Our target is a minimum direct gap of 1.76 eV for TiO2 (P4_2/mnm), with a tolerance of 0.01 eV. The setting we vary is the strain along [001] under uniaxial stress, and each run uses PBE in VASP. The available settings are -1.2, 0, +1.2 and +2.4 %. Calculations at any other setting cannot be requested.

A first run at 0 % yields 1.82 eV. This is above the target, and one run does not show which way to go, so a second run is made at −1.2 %. It gives 1.86 eV. That moved us away from the target. We turn around and try +2.4 %, which gives 1.76 eV. This meets the target within the tolerance, and the search is complete after three runs.